The question here is at which strain along [110] under uniaxial stress the uniaxial stress of Al (fcc) reaches −0.73 GPa, within 0.10 GPa. I answered it with revPBE calculations in SIESTA. Runs are possible only at the following settings: -1, -0.5, +0.5 and +1 %.

I started at +0.5 %. This gives 0.75 GPa. So far the result is too high. Since more stretching needs more tensile stress, the next setting should be −0.5 %. The run with −0.5 % gives −0.77 GPa. This value is close enough to −0.73 GPa. No further runs are needed.